It is to be determined at which biaxial strain in the (111) plane an in-plane stress of 0.11 GPa ± 0.02 GPa is obtained for ZrNbF6 (Fm-3m). PW91 calculations are run in SIESTA for this. The runs are restricted to -1, -0.5, +0.5 and +1 %.

First, +1 % is tried. This gives 0.19 GPa. Because more stretching needs more tensile stress, a value that is too high indicates on which side the next setting should lie. The setting -0.5 % was taken and yielded -0.10 GPa.

A straight line through the last two runs reaches the target at about +0.59 %. The nearest available setting, +0.5 %, gives 0.11 GPa. The result lies close enough to the target, and no further runs are needed. In total, three runs were made.